We calculate the density of TiGa5Co (P4/mmm) with PBE in GPAW at several values of the pressure until it equals 7.578 g/cm³ within 0.030 g/cm³. Runs are possible only at 0, 3, 6 and 12 GPa.

Start at 6 GPa, which gives 7.294 g/cm³. The current value is too low. As pressure raises the density, 12 GPa is the setting to try next. It gives 7.592 g/cm³. This lies within the tolerance. Done after two runs. Between the runs, an interpolation puts exactly 7.578 g/cm³ at about 11.72 GPa.